Among 12 crystals of four elements, we look for one whose band gap equals 1.9 eV within 0.1 eV. VASP calculates the band gap at the HSE06 level for one candidate at a time. A prior r2SCAN relaxation fixes the structures used here. Below, the table shows the mean atomic mass already available for all candidates.

| candidate | structure | mean atomic mass (u) |
|---|---|---|
| NbWSi2C4 | P3m1 | 47.6 |
| Ba2HfNbO6 | Fm-3m | 64.2 |
| ScAl2BN4 | P3m1 | 20.7 |
| GaCu2BS4 | I-42m | 42.0 |
| ZnPb2TeSe2 | I4/mmm | 127.6 |
| Ta2NbVO10 | Pm | 47.6 |
| CaInAsSe | R3m | 77.2 |
| ZrHfSi2O8 | Pm | 37.8 |
| Ba2ZnWS6 | Fm-3m | 71.6 |
| ZnGaSbS | R3m | 72.2 |
| Mg4PbSe2S3 | I4mm | 55.9 |
| Mg3ZnSn2O8 | R-3m | 36.0 |

Earlier results for crystals of four elements show that a higher mean atomic mass mostly goes with a smaller band gap. This guides the choice of the next candidate. First, Ba2ZnWS6 yields 0.4 eV. Below target. Next comes NbWSi2C4, with a lower mean atomic mass (47.6 u), and the result is 0.0 eV. The result for NbWSi2C4 moves away from the target, against the rule of thumb, so mean atomic mass is not the only factor. The search continues. To raise the value, we pick a crystal with a lower mean atomic mass, ScAl2BN4 at 20.7 u. It gives 3.6 eV. From the last two results, a linear estimate gives a mean atomic mass of about 33.4 u. The closest candidate left is Mg3ZnSn2O8 (36.0 u), which gives 3.1 eV. Above target. Next comes GaCu2BS4, with a higher mean atomic mass (42.0 u), and the result is 1.9 eV. That value meets the target, which identifies this crystal and ends the search.